Which of 12 point defects in crystals that contain aluminium has a change in volume per atom of 1.430 %, within 0.100 %? Runs with GFN1-xTB in tblite test one candidate at a time. Table: distance to the site's neighbours for each candidate, from earlier calculations.

```
candidate	crystal structure	defect	mean distance to neighbours (Å)
AlGa2As2P	Imm2	Se-doped, cell of 30 atoms	2.5647
Al2In2AsP3	Pm	Se-doped, cell of 32 atoms	2.6353
Al7GaP8	Pm	As-doped, cell of 32 atoms	2.4690
AlGaInAs3	P3m1	12.5% Zn	2.5650
AlGaIn3P5	R3m	Sb-doped, cell of 40 atoms	2.6160
Al6As5P	Cm	Sb-doped, cell of 24 atoms	2.5647
GaAlP2	R3m	As-doped, +4.5% biaxial strain in the (0001) plane, cell of 28 atoms	2.5046
Al2InAsP2	P3m1	Mg-doped, cell of 24 atoms	2.4829
AlAs	zinc blende	Zn-doped, cell of 32 atoms	2.5389
Al3As2P	Imm2	Cd-doped, cell of 30 atoms	2.6863
Al5In2P7	R3m	Si-doped, cell of 42 atoms	2.3288
Al2GaIn2P5	R3m	Ge-doped, cell of 40 atoms	2.3959
```

Earlier results for point defects in crystals that contain aluminium show a trend. Those with a larger distance to the site's neighbours mostly have a larger change in volume per atom. This guides the choice of candidates.

First candidate: AlGaInAs3 with 12.5% Zn. Its change in volume per atom comes out at 0.479 %. Too low. So the next candidate has a larger distance to the site's neighbours. This is Cd-doped Al3As2P, at 2.6863 Å. Result: 2.215 %. A straight line through the last two results puts the target at a distance to the site's neighbours of about 2.6314 Å. Closest among those left is Se-doped Al2In2AsP3 (2.6353 Å), which gives 0.963 %. Result: no match found. The target was 1.430 %. The search rule and the completed runs place the expected distance to the site's neighbours between 2.6353 Å and 2.6863 Å. None of the remaining candidates falls in that interval. Closest value: 0.963 %, for Se-doped Al2In2AsP3.